### Search over strain along [0001] under uniaxial stress for a target uniaxial stress of Cd5TeS4 (R3m)

At which strain along [0001] under uniaxial stress does the uniaxial stress of Cd5TeS4 (R3m) reach −0.44 GPa, within 0.10 GPa? This is determined by calculations with PBEsol in VASP. The available settings are limited to -1.5, -0.75, +0.75 and +1.5 %.

The first run is made at +0.75 %. Result: 0.49 GPa. Result so far: too high. It is known that more stretching needs more tensile stress. Accordingly, −0.75 % was run next and gave −0.48 GPa. The value is within the tolerance, and the search was stopped here, after two runs. The interpolated setting for −0.44 GPa is about −0.688 %.